The band gap of Si3Ge3N8 (Cc) is to reach 2.90 eV, within 0.02 eV, by choice of the biaxial strain in the (010) plane. Runs use PBE in the unnamed code. The available settings are limited to 0, +1, +2 and +3 %.

The first run, at 0 %, gives 3.12 eV. The result of the first run, made at an end of the range, is too high. Only settings on one side are left, and +1 % comes next, giving 3.02 eV.

A straight line through the last two runs reaches the target at about +2.2 %. The nearest available setting, +2 %, gives 2.91 eV. The result is within the tolerance, and the search stops.